**Finding the strain along [1-100] under uniaxial stress that gives HfSe2 (CdI2 type) a chosen band gap**

The target is a band gap of 0.968 eV for HfSe2 (CdI2 type), with a tolerance of 0.010 eV. Runs with HSE06+D3 in VASP are made at different values of the strain along [1-100] under uniaxial stress until it is met. Calculations are available only at -1.6, -0.8, 0, +0.8 and +1.6 %.

The initial run is made at 0 % and gives 1.146 eV. The value so far exceeds the target. To find the direction, a second run is made at -0.8 %, which gives 1.055 eV. Fitting a straight line through the last two runs suggests about -1.56 %. At -1.6 %, the nearest available setting, the value is 0.963 eV. This lies within the tolerance of the target, and the search ends.